Here's the question. At what biaxial strain in the (001) plane does the strain normal to the plane of Si3N4 (I-43d) reach 1.201 %, within 0.200 %? We answer it with PET-OMAD-S calculations in UPET 0.3.1. The choices are -2, -1, +1 and +2 %. Those are the only settings we can run.

At +2 %, the result is -2.126 %. That's our starting point.
The last value was too low. We know a crystal that is stretched in a plane usually gets thinner across it. That tells us the side to search. -1 % is next, and it gives 1.107 %.
This one is within the tolerance. So we are finished. It took two runs.